**A crystal with a chosen formation energy among crystals that contain zinc**

Which of 13 crystals that contain zinc has a formation energy of −1.245 eV/atom, within 0.080 eV/atom? We calculate the formation energy for one candidate at a time, using PBE in the unnamed code. Earlier calculations give the volume per atom for each candidate. They are listed in the table below.

| candidate | volume per atom (Å³) |
|---|---|
| Mg5Zn2Al (Amm2) | 19.50 |
| Zn2Ni2SbAs (P4mm) | 15.36 |
| ZnHg2TeS2 (Imm2) | 27.50 |
| ZrZnAgC2 (I-4m2) | 19.15 |
| MgZnO2 (Pmc2_1) | 12.25 |
| Ba4Zn3CdSe4O4 (Pm) | 23.56 |
| MgZn3S4 (R-3m) | 16.94 |
| Mg6Zn2BN (P4/mmm) | 17.44 |
| ZnCd3Hg2Te6 (P3m1) | 35.32 |
| Y6ZnAg (P-6m2) | 27.46 |
| Zn2Al3InO8 (Cm) | 10.78 |
| Zn4CdSnO6 (Cm) | 13.95 |
| ScZnTlO4 (R3m) | 13.62 |

Among crystals that contain zinc, a larger volume per atom mostly goes with a higher formation energy. This is known from earlier results. It guided my choice. For MgZnO2, the first candidate, we get −2.027 eV/atom. That value is too low. We move to a larger volume per atom and take ZrZnAgC2, whose volume per atom is 19.15 Å³. The result is 0.459 eV/atom. The last two results give a linear estimate of about 14.42 Å³ for the volume per atom. Among those left, Zn4CdSnO6 is nearest, at 13.95 Å³. It gives −1.227 eV/atom. This is within the tolerance of the target. So this is the crystal we were looking for.